Using MACE-MPA-0 in MACE, I searched for the biaxial strain in the (0001) plane at which AlIn2Sb2As (P3m1) has a volume per atom of 31.712 Å³, within 0.070 Å³. Calculations are possible at -1.6, -0.8, 0, +0.8 and +1.6 % only, and at no other setting.

The first run, at +1.6 %, gives 32.289 Å³.

The current value is too high. From physics, stretching a crystal usually gives it more volume. The next setting is therefore +0.8 %, and there the value is 31.930 Å³.

A straight line through the two latest runs points to about +0.31 %. The nearest available setting is 0 %, where I obtained 31.575 Å³.

The target of 31.712 Å³ lies between the results for 0 % and +0.8 %, two neighbouring settings, but neither result is within the tolerance. The closer of the two is 0 %, with 31.575 Å³. A straight line between the two results reaches 31.712 Å³ at about +0.31 %.